## Which of the crystals that contain aluminium has the wanted mean nearest-neighbour distance

From 13 crystals that contain aluminium, find one with a mean nearest-neighbour distance of 2.070 Å, to within 0.040 Å. Candidates are calculated singly with PBEsol in VASP.

The table gives the known mean atomic mass of the candidates:

<table>
<tr><th>candidate</th><th>mean atomic mass (u)</th></tr>
<tr><td>Al2PtIr (P-3m1)</td><td>110.3</td></tr>
<tr><td>YTaNbAlO8 (P2)</td><td>43.1</td></tr>
<tr><td>Y3AlO6 (R3)</td><td>39.0</td></tr>
<tr><td>AlIn2As3 (Cc)</td><td>80.2</td></tr>
<tr><td>Al4As3 (R-3m)</td><td>47.5</td></tr>
<tr><td>TiAl8Co4 (I4/mmm)</td><td>38.4</td></tr>
<tr><td>Sc3AlGa2N6 (C2/m)</td><td>32.1</td></tr>
<tr><td>Al2Ge2O7 (C2/c)</td><td>28.3</td></tr>
<tr><td>Al2Ga3In3As8 (Pm)</td><td>75.4</td></tr>
<tr><td>AlSb (wurtzite)</td><td>74.4</td></tr>
<tr><td>SrLiAl (P6_3/mmc)</td><td>40.5</td></tr>
<tr><td>AlSb (I4_1/amd)</td><td>74.4</td></tr>
<tr><td>Ti2AlN (P6_3/mmc)</td><td>34.2</td></tr>
</table>

Guide for the choice: in earlier results for crystals that contain aluminium, the mean nearest-neighbour distance is mostly larger where the mean atomic mass is higher.

For AlIn2As3, the first candidate, the calculation gives 2.517 Å.

Above the target: a lower mean atomic mass is needed, and Al4As3, at 47.5 u, gives 2.585 Å.

This is a step in the wrong direction: Al4As3 does not follow the rule of thumb, showing that mean atomic mass is not the only factor. The search continues. Since the value is too high, the search moves to a lower mean atomic mass. The choice is Al2Ge2O7 (28.3 u), which gives 1.746 Å.

From the last two results, a linear estimate points to a mean atomic mass of about 35.7 u. Of the remaining crystals, Ti2AlN, at 34.2 u, is nearest. It gives 2.251 Å.

A straight line through the last two results puts the target at a mean atomic mass of about 32.1 u. Of the crystals left, Sc3AlGa2N6 comes nearest (32.1 u) and gives 2.061 Å.

Here the crystal meets the target of 2.070 Å, and no further candidates need checking.